Which of 11 crystals that contain chlorine has an entropy at 298 K of 40.2 J/(K·mol of atoms), within 0.5 J/(K·mol of atoms)? To answer this, the entropy at 298 K is calculated candidate by candidate at the PBEsol level using Quantum ESPRESSO. The candidates and their known values of the mean atomic mass are given in the following table.

<table>
<tr><th>candidate</th><th>mean atomic mass (u)</th></tr>
<tr><td>Rb2BrCl (P4/mmm)</td><td>71.57</td></tr>
<tr><td>Ca2NCl (R-3m)</td><td>32.40</td></tr>
<tr><td>Ba3SrCl8 (Pm-3m)</td><td>65.27</td></tr>
<tr><td>K2BrCl (P4/mmm)</td><td>48.39</td></tr>
<tr><td>NaAgCl2 (P4/mmm)</td><td>50.44</td></tr>
<tr><td>Ca2PCl (R-3m)</td><td>36.65</td></tr>
<tr><td>BaSrCl4 (P4/mmm)</td><td>61.12</td></tr>
<tr><td>Ba2NCl (R-3m)</td><td>81.03</td></tr>
<tr><td>Li3AgCl4 (Pm-3m)</td><td>33.81</td></tr>
<tr><td>BaCl2 (fluorite)</td><td>69.41</td></tr>
<tr><td>Cu4I3Cl (P-43m)</td><td>83.79</td></tr>
</table>

In the case of crystals that contain chlorine, earlier work shows that a higher mean atomic mass is largely associated with a higher entropy at 298 K, and the search is steered accordingly.

For the first candidate, Ca2PCl, the calculated entropy at 298 K is 32.4 J/(K·mol of atoms). With the value too low, a higher mean atomic mass is sought, and BaSrCl4 (61.12 u) is selected. It returns 39.4 J/(K·mol of atoms). A straight line through the last two results places the target at a mean atomic mass of about 63.92 u. Of the remaining candidates, Ba3SrCl8 (65.27 u) comes closest and gives 40.0 J/(K·mol of atoms). This crystal thus satisfies the target, and the search ends after three runs in total.